### Mg5Zn3O8 (R3m): the biaxial strain in the (0001) plane required for a prescribed mean nearest-neighbour distance

For Mg5Zn3O8 (R3m), we searched for the biaxial strain in the (0001) plane yielding a mean nearest-neighbour distance of 2.0867 Å within 0.0010 Å, with each run calculated at the PET-OMAD-S+D3(BJ) level in UPET. Runs can be carried out only at -2.25, -1.5, -0.75 and 0 %, with no intermediate settings.

The search starts at −1.5 % with a result of 2.0784 Å. It is known that stretching a crystal usually moves its atoms apart. As the value reached so far is too low, the search moves to the side this points to, where 0 % gives 2.0939 Å. A straight line through the last two runs reaches the target at about −0.70 %. The nearest available setting is −0.75 %, which gives 2.0861 Å. With this result inside the tolerance, the search stops, having taken three runs in total.